Using LDA in SIESTA, we look for the pressure at which ZnH6C2 (P2_1/c) reaches an effective electron mass of 0.846 mₑ, allowing a deviation of 0.050 mₑ. These calculations start from structures relaxed with r2SCAN+D3(BJ), not with the method used for the properties themselves. We cannot choose the setting freely, because runs are possible only at 0, 0.5, 1 and 2 GPa.

At 0 GPa, the starting point, the result is 0.647 mₑ. Since the first run, made at the end of the range, gave a value that was too low, every setting that could raise it lies on the same side. We take 0.5 GPa next and find 0.667 mₑ. The change was in the right direction, yet too small. Going further, to 1 GPa, gives 0.866 mₑ. The value of 0.866 mₑ at 1 GPa lies within the tolerance, so the search is complete after three runs.